For 10 films with (11-20) faces, the question is which one has an ionisation energy of 4.75 eV within 0.04 eV. Runs use PBE with GPAW, one crystal at a time. All crystal structures are those relaxed with PBEsol before the present runs. Earlier calculations provide the band gap for all candidates, as shown here.

\begin{tabular}{lrrr}
\hline
candidate & crystal structure & film & band gap (eV) \\
\hline
Al2GaSb3(11-20) & – & 9 Å, Sb at the surface & 0.7 \\
Zn2Cd2S3O(11-20) & – & 8 Å, O at the surface & 1.8 \\
AgBiS2(11-20) & R-3m & 4.1 Å & 2.2 \\
GaIn2N3(11-20) & P3m1 & 6.8 Å & 0.8 \\
MgZnSe2(11-20) & P3m1 & 6.1 Å & 2.5 \\
Ag2IBr(11-20) & R3m & 6.7 Å & 2.0 \\
ZnHgSeS(11-20) & P3m1 & 6.0 Å & 1.7 \\
Ge2TeS(11-20) & R3m & 10.0 Å & 0.6 \\
Al2GaN3(11-20) & P3m1 & 9.4 Å & 2.3 \\
CdGeAsP(11-20) & R3m & 10.2 Å & 0.1 \\
\hline
\end{tabular}

Among films with (11-20) faces, a larger band gap has mostly gone with a higher ionisation energy in earlier results. The choice of the next candidate relies on this, within films with (11-20) faces only. A first calculation for MgZnSe2(11-20) yields 5.94 eV. The next candidate, Al2GaSb3(11-20), has a smaller band gap of 0.7 eV and gives 4.75 eV. With this result the crystal meets the target of 4.75 eV, after two runs in all.